At what biaxial strain in the (0001) plane is the strain normal to the plane of GaIn3Se3S (P3m1) equal to 1.09 %, within 0.10 %? We answer with PBE+D3(BJ) runs in VASP. We may compute the crystal at -1.6, -0.8, +0.8 and +1.6 % and at no other setting.

Run 1, at +0.8 %, gives -0.50 %. So far the result is too low, and a crystal that is stretched in a plane usually gets thinner across it. This points to -0.8 %, which gives 0.61 %. By a straight line through the last two runs, the target lies at about -1.49 %. Running -1.6 %, the closest available, yields 1.14 %. This matches 1.09 % within the tolerance, which ends the search.